Among 10 point defects in crystals that contain zinc, one with a maximum gap near the Fermi level of 0.73 eV (tolerance 0.10 eV) is sought. The maximum gap near the Fermi level is calculated candidate by candidate using r2SCAN in VASP. The candidates and their distance to the site's neighbours, taken from earlier calculations, are shown below.

```
candidate   crystal structure                      defect  mean distance to neighbours (Å)
ZnHgS2                   P3m1  Ga-doped, cell of 36 atoms                           2.3904
Zn3SeS2                   R3m                      25% Cl                           2.6584
MgZn3O4                  P3m1  Al-doped, cell of 32 atoms                           1.8037
Zn2SiGeP4                 I-4  Sn-doped, cell of 32 atoms                           2.4744
Zn2Sn3O8               P6_3mc   F-doped, cell of 26 atoms                           2.2354
Zn2SeS                   P3m1                    5.56% Al                           2.3384
ZnAl2O4                spinel  Sn-doped, cell of 28 atoms                           2.1537
ZnSiO3                    R-3  In-doped, cell of 40 atoms                           2.1054
Mg3ZnGe2O8               R-3m  Si-doped, cell of 28 atoms                           1.6723
MgZnSe2                 I-42d  Ag-doped, cell of 32 atoms                           2.6173
```

For point defects in crystals that contain zinc, previous results suggest that the maximum gap near the Fermi level is mostly smaller when the distance to the site's neighbours is larger, and the candidates are chosen with this in mind.

Starting with Al-doped MgZn3O4, the result is 1.55 eV.

Too high, so In-doped ZnSiO3 is chosen next for its larger distance to the site's neighbours of 2.1054 Å. Its result is 3.86 eV.

The result for In-doped ZnSiO3 moved away from the target, against the rule of thumb, so the distance to the site's neighbours is not all that counts. As the result is too high, the search moves to a larger distance to the site's neighbours, choosing Zn3SeS2 with 25% Cl (2.6584 Å). This gives 0.66 eV.

The search is complete after three runs, as this is the crystal sought.